For Ga2O3 (C2/m), the question is which share of Ga replaced by Al brings the Young's modulus to 240.4 GPa, within 3.0 GPa. Runs with PET-OMAD-S in UPET 0.3.1 settle it. We are restricted to the settings 0, 25, 50, 75 and 100 %, since these are the only ones for which calculations can be run.

We begin at 25 % and obtain 207.0 GPa. Since the value is too low and a single run gives no direction, a further run follows at 50 %. It gives 217.9 GPa. This is closer, but not yet close enough. Going further in the same direction, to 100 %, we obtain 260.9 GPa. A straight line through the last two runs reaches the target at about 76 %. The nearest setting available is 75 %, which gives 240.9 GPa. This is close enough to the target, and no further run is needed.